Among 11 crystals of four elements, we seek one whose mean nearest-neighbour distance is 2.4785 Å, to within 0.0200 Å. Each candidate is calculated in turn with PBE, using the unnamed plane-wave code.

The table below gives the mean atomic mass of every candidate, which is known beforehand.

```
candidate	structure	mean atomic mass (u)
Mn3Pd3AsP2	P-62m	69.0
Zn6Te2SeS3	P31m	68.6
Ti3WCN	Imm2	58.9
La2ScAl3O9	P-3m1	36.5
CaZr2PbO6	P4/mmm	52.6
ScAl2BiO6	R3	40.4
Sc3Ga2InN6	C2/m	39.4
ZnCd3Se2S2	Cm	78.1
ZnAlInSe4	I-4	74.7
ZrHfTiN3	Imm2	59.9
Si3Ge3Sn2C2	R3m	56.4
```

Since earlier results for crystals of four elements show that a higher mean atomic mass mostly accompanies a larger mean nearest-neighbour distance, we let the mean atomic mass guide the choice.

Starting with Si3Ge3Sn2C2, we obtain 2.1852 Å. Since the value is too low, the next candidate should have a higher mean atomic mass. We choose ZnCd3Se2S2 (78.1 u), which gives 2.5072 Å. Joining the last two results by a straight line, we expect the target at a mean atomic mass of roughly 76.2 u. Among the candidates left, ZnAlInSe4 (74.7 u) is nearest, and its result is 2.4707 Å. This crystal is therefore the one sought, and the search ends here.